# Which of the crystals of space group F-43m has the formation energy we are after?

The task is to find which of 9 crystals of space group F-43m has a formation energy of −0.722 eV/atom, within 0.080 eV/atom. We shall calculate the formation energy with PBEsol in VASP, taking one candidate after another. Before we begin, it helps to look at the mean nearest-neighbour distance of each candidate, known from earlier calculations.

\begin{tabular}{lr}
\hline
candidate & mean nearest-neighbour distance (Å) \\
\hline
LuScGaAu & 2.9577 \\
InCuPtPb & 2.8994 \\
CsRbLiInCl6 & 2.7368 \\
Al2AsP & 2.3971 \\
CsNaGeBr6 & 2.6851 \\
BaCaMgTeO6 & 2.1172 \\
BaNaZrBiO6 & 2.2437 \\
KLiCrCl6 & 2.4997 \\
AlCoCuRh & 2.5034 \\
\hline
\end{tabular}

In earlier results for crystals of space group F-43m, the mean nearest-neighbour distance and the formation energy mostly rise together, with a larger mean nearest-neighbour distance going with a higher formation energy. This tells us which candidate to pick.

1. The first candidate is CsRbLiInCl6. Its formation energy comes out as −1.697 eV/atom.
2. The result is below the target, so the next candidate should have a larger mean nearest-neighbour distance. We choose LuScGaAu, with 2.9577 Å, and get −0.704 eV/atom.

That is close enough to the target of −0.722 eV/atom, so the search ends with this crystal.